### Screening crystals that contain phosphorus for volume per atom

This entry seeks, among 9 crystals that contain phosphorus, one with a volume per atom of 25.6 Å³, within 0.2 Å³. The volume per atom is calculated for one candidate at a time with r2SCAN in VASP.

Known values of mean atomic mass for all candidates are listed below.

```
candidate     structure  mean atomic mass (u)
AlGa2In2P5           C2                    55
Al2In2SbAsP2         Pm                    68
In2AsP             P3m1                    84
CaAgP             P-62m                    60
GaIn2P3            Imm2                    65
In4CdP4S            R3m                    73
Ga5As2P3            R3m                    59
Y2TaP3O            Immm                    67
Sc4Cu2AsPSe4       C222                    61
```

Earlier results for crystals that contain phosphorus show that those with a higher mean atomic mass mostly have a larger volume per atom. This guides the choice among the candidates.

A first calculation, for AlGa2In2P5, yields 22.4 Å³.

With the result too low, GaIn2P3 is chosen for its higher mean atomic mass of 65 u. It returns 23.8 Å³.

The value is below the target. A candidate with a higher mean atomic mass, In4CdP4S at 73 u, gives 25.7 Å³.

This crystal matches the target of 25.6 Å³ and is the one that was looked for. The search ends after three runs.